Which pressure gives the target net spin moment per atom for Fe13Sn3 (Pm-3m)

To find out which pressure brought the net spin moment per atom of Fe13Sn3 (Pm-3m) to 1.78 μB (within 0.01 μB), I did a series of calculations in VASP with PBEsol. I was limited to runs at 0, 2.5, 5 and 10 GPa, so no intermediate settings were tried.

My first run was at 2.5 GPa. It gave 1.75 μB.
The value was below the target, but a single run gave no direction, so I tried 0 GPa as well. That gave 1.78 μB.
That met the target: at 0 GPa the value was 1.78 μB, against 1.78 μB, after two runs in total.